Goal: find the biaxial strain in its plane at which the mean nearest-neighbour distance of BiSbTe3 (single layer) reaches 3.035 Å, within 0.001 Å. Calculations with PBEsol in VASP 6.6.1. The grid of settings is fixed at -0.75, 0, +0.75 and +1.5 %, so every run has to use one of these.

The first calculation, at 0 %, returns 3.024 Å.

As stretching a crystal usually moves its atoms apart, a value that is too low calls for a step toward +1.5 %. That run gives 3.035 Å.

That meets the target of 3.035 Å within tolerance. Search closed after two runs.